The goal was to identify which of 12 crystals of space group Imm2 has a transverse speed of sound of 3.40 km/s to within 0.10 km/s. For this purpose, the transverse speed of sound was calculated with MACE-MPA-0 in MACE 0.3.16, one candidate after another. The candidates and their mean nearest-neighbour distance, taken from earlier calculations, are summarised in the following table.

\begin{tabular}{lr}
\hline
candidate & mean nearest-neighbour distance (Å) \\
\hline
TaNbSb2 & 2.805 \\
Ta2NbCo12Mo & 2.493 \\
Si4SnC5 & 1.922 \\
ScGa2InO6 & 2.000 \\
La3Lu & 3.649 \\
HfVP2 & 2.476 \\
ZrSi4Ge4C & 2.277 \\
VWN2 & 2.119 \\
AlGaIn2O6 & 1.875 \\
NbMoN2 & 2.180 \\
AlB4AsP4 & 2.019 \\
Cd2MoC2 & 2.181 \\
\hline
\end{tabular}

Earlier results for crystals of space group Imm2 link a larger mean nearest-neighbour distance to a lower transverse speed of sound in most cases, and this tendency served as a guide in choosing among them.

The initial calculation, for VWN2, gives 3.52 km/s. As the value lies above the target, the search continued with NbMoN2, which has a larger mean nearest-neighbour distance of 2.180 Å and gives 4.24 km/s. The value for NbMoN2 departs further from the target, against the expected trend, so the mean nearest-neighbour distance evidently does not determine the outcome on its own. We nevertheless continued the search. As the value lies above the target, the search continued with Ta2NbCo12Mo, which has a larger mean nearest-neighbour distance of 2.493 Å and gives 3.04 km/s. A straight line through the last two results puts the target at a mean nearest-neighbour distance of about 2.399 Å. Of the candidates left, HfVP2 comes nearest, with 2.476 Å. It gives 3.40 km/s. This crystal is therefore the one sought, and the search ended after four runs.